At which pressure the density of states near the Fermi level of Fe2SeS (P-6m2) reaches 1.02 states/eV per atom, within 0.01 states/eV per atom, is determined below by a series of LDA calculations in SIESTA. The available runs are restricted to the settings 0, 2, 4 and 6 GPa.

A first calculation at 0 GPa gives 1.10 states/eV per atom.

Because the initial run was made at the extreme setting and its value was too high, the search could continue in one direction only. At 2 GPa the value is 1.06 states/eV per atom.

A linear estimate from the last two runs places the target near 4.0 GPa. The closest setting available, 4 GPa, yields 1.03 states/eV per atom.

The value is within the tolerance of the target, so the search stops here, after three runs in total.